To find which of 11 crystals of space group Pmm2 reaches a mean nearest-neighbour distance of 1.634 Å within 0.040 Å, calculations with rVV10 in the unnamed code are made candidate by candidate.

The table below lists the mean atomic mass, already known, for each candidate.

| candidate | mean atomic mass (u) |
|---|---|
| NbPb2BiO6 | 81.23 |
| AlB3P2N2 | 18.67 |
| HfTi2GeSe8 | 81.55 |
| TiPtMo2Te8 | 121.30 |
| Cd4Te2SeS | 101.98 |
| NbW3Se8 | 106.35 |
| AlB3As2N2 | 29.66 |
| HfTa2GeO8 | 61.75 |
| HfTi2GeS8 | 50.28 |
| TaFePb2O6 | 74.72 |
| HfTi2GeO8 | 39.57 |

Since earlier results for crystals of space group Pmm2 show a higher mean atomic mass mostly going with a larger mean nearest-neighbour distance, the candidates are chosen accordingly.

To begin with, HfTi2GeSe8 is calculated and yields 2.541 Å.

Since the result is too high, the next candidate has a lower mean atomic mass. This is AlB3P2N2, at 18.67 u, and it gives 1.633 Å.

Since this is within the tolerance of the target value, this crystal is the one that was looked for, found after two runs.